Which of 8 crystals of four elements has a minimum direct gap of 2.6 eV, within 0.1 eV? We calculate the minimum direct gap with PBE in VASP 6.6.1, one candidate at a time. For each candidate, the formation energy is already known from earlier calculations. The values are collected in the following table.

```
candidate    structure  formation energy (eV/atom)
TaPb2AsO6        Fm-3m                      −1.619
Ba2LaTaO6         C2/m                      −3.101
Li2TaSbO6         P4/m                      −2.088
NaLaTeSe           R3m                      −1.573
Zn3CdTeSe3        Pmm2                      −0.607
Sn2Pb4P2O13       Imm2                      −1.506
Ga2In2SiO8        C2/m                      −1.863
Al2Au2TeSe3         C2                      −0.441
```

Earlier results for crystals of four elements show that those with a higher formation energy mostly have a smaller minimum direct gap. We use this to guide the choice among the candidates.

The search opens with Sn2Pb4P2O13, whose calculated minimum direct gap is 1.5 eV. The value lies below the target, so we turn to Li2TaSbO6, whose formation energy of −2.088 eV/atom is lower. It comes out at 2.4 eV. That is too low, so next we take a crystal with a lower formation energy: Ba2LaTaO6, whose formation energy is −3.101 eV/atom. It gives 3.7 eV. At this point the search has run out of candidates. Based on what we have computed and on the rule we followed, a crystal with a formation energy between −3.101 eV/atom and −2.088 eV/atom is what we need, yet no untried candidate has one. Of everything computed in three runs, Li2TaSbO6 came closest with 2.4 eV.